Problem: at which shear strain between [001] and [010] does the effective electron mass of BaTiO3 (Amm2) reach 0.718 mₑ, to within 0.004 mₑ? We answer this with HISS+SOC calculations in the unnamed plane-wave code. Each crystal structure was first relaxed with HSE06, and the calculations started from these geometries. Keep in mind that calculations are available only at 0, +1.8, +3.6 and +5.4 %, so the answer has to be one of these settings.

The first run, at 0 %, gives 0.801 mₑ. Result of the first run, at an extreme setting: too high. Settings on one side are therefore excluded, and +1.8 % is run next. It gives 0.799 mₑ. The last step went the right way but not far enough, so we go further, to +3.6 %. This gives 0.775 mₑ. Not far enough yet. A run further along, at +5.4 %, yields 0.716 mₑ. That is close enough to the target of 0.718 mₑ, and the search ends after four runs.